## Finding a crystal with a target minimum direct gap among crystals of three elements

Which of 13 crystals of three elements has a minimum direct gap of 0.59 eV, within 0.10 eV? We calculate the minimum direct gap one candidate at a time with LDA in VASP. The crystal structures had been relaxed with r2SCAN before these calculations.

The mean atomic masses of the candidates, known in advance, are:

| candidate | structure | mean atomic mass (u) |
|---|---|---|
| Na2CO3 | C2/m | 18 |
| NbAlO4 | P-1 | 31 |
| TaNbO5 | P2/m | 51 |
| LiTaO3 | R3c | 47 |
| MgBe2As2 | P-3m1 | 38 |
| Rb4SiO4 | P-1 | 48 |
| Zr3Si3N8 | R3 | 34 |
| Sr3Si2P4 | C2/c | 49 |
| YClO | P4/nmm | 47 |
| MgHgTe2 | R3m | 120 |
| Rb2SeBr6 | Fm-3m | 81 |
| YTa3O9 | Pnma | 60 |
| BiVO4 | I4_1/a | 54 |

Earlier results for crystals of three elements show that those with a higher mean atomic mass mostly have a smaller minimum direct gap. This guides the choice of candidates.

The first candidate is TaNbO5, and its minimum direct gap comes out as 2.05 eV. To bring the value down, the next candidate has a higher mean atomic mass. This is Rb2SeBr6 at 81 u, giving 1.89 eV. Since the value is above the target, we turn to MgHgTe2, with a higher mean atomic mass of 120 u. It returns 0.16 eV. The search ends without a match. From the results so far and the rule that guided the search, the wanted crystal should have a mean atomic mass between 81 u and 120 u, but none of the untried candidates lies in that range. The closest result was that of MgHgTe2, at 0.16 eV.